Target: an electron affinity of 2.746 eV, within 0.200 eV, among 8 sheets that contain oxygen. Method: PBE+D3(BJ) in VASP 6.6.1, one candidate per run.

Before the search starts, the band gap of the candidates is already available from earlier calculations. The values are collected here.

\begin{tabular}{lrr}
\hline
candidate & form & band gap (eV) \\
\hline
WO2 & 2 layers & 1.2 \\
CaH2O2 & 2 layers & 3.7 \\
Bi4BrCl3O4 & 2 layers & 2.5 \\
IO3 & single layer & 1.9 \\
Si3As2O9 & 2 layers & 5.1 \\
NiO2 & 4 layers & 0.9 \\
ZnWO4 & single layer & 3.6 \\
CaCdH4O4 & 2 layers & 2.8 \\
\hline
\end{tabular}

Among sheets that contain oxygen, a larger band gap has mostly gone together with a smaller electron affinity in earlier results. The search uses this as a guide.

IO3 is calculated first, and its electron affinity is 6.110 eV.

Because the last result exceeds the target, CaH2O2 is taken next for its larger band gap of 3.7 eV. Its result is 1.103 eV.

A linear estimate from the last two results places the target near a band gap of 3.1 eV. The closest remaining candidate is CaCdH4O4, with 2.8 eV, which yields 1.795 eV.

The result lies below the target, which points to a smaller band gap. The next candidate is Bi4BrCl3O4, with 2.5 eV, and it gives 4.785 eV.

The search ends here without a match. From the results so far and the rule that guided the search, the wanted crystal should have a band gap between 2.5 eV and 2.8 eV, but none of the untried candidates falls in that range. The closest result was that of CaCdH4O4, with 1.795 eV.